This study identifies, by calculation, the biaxial strain in the (0001) plane required for the minimum direct gap of MoS2 (P6_3/mmc) to equal 1.35 eV within 0.02 eV. All runs use vdW-DF-cx as implemented in SIESTA 5.4.2. Runs are available exclusively at 0, +1.2, +2.4 and +3.6 %, and no intermediate settings were examined.

Starting at 0 %, we obtain 1.71 eV.

With the extreme setting yielding an excessive value in the first run, the remaining candidates all lie on a single side. The subsequent calculation at +1.2 % returns 1.58 eV.

A linear estimate based on the last two runs places the target near +3.3 %. The closest setting available is +3.6 %, which yields 1.35 eV.

The target is reproduced within the tolerance, and the search terminates at this point.